The aim is a density of 6.88 g/cm³ for BaTaO3 (cubic perovskite), within 0.09 g/cm³, and the setting to vary is the share of Ba replaced by Ca. Each run is a SevenNet-l3i5 calculation in SevenNet. The runs I have available cover 0, 33.3, 66.7 and 100 % and nothing in between.

I begin at 33.3 %, which gives 8.06 g/cm³. That is too high, and a single run does not tell me which way to go, so I try 100 % next. This gives 6.85 g/cm³. The result lies within the tolerance of the target, so I am done after two runs. For exactly 6.88 g/cm³, interpolation between the runs gives about 98.3 %.